At which biaxial strain in the (0001) plane does MgTiO3 (R-3) have a density of 4.02 g/cm³, within 0.01 g/cm³? Calculations with PET-OMAD-S in UPET provide the answer. The calculations can only be run at the following settings: -2, -1, 0, +1 and +2 %.

Our first run is at -1 %. It gives 3.97 g/cm³.

As stretching a crystal usually lowers its density, and the present value is too low, the search moves towards -2 %. With this setting we obtain 4.02 g/cm³.

This is within the tolerance of the target, so the search ends here.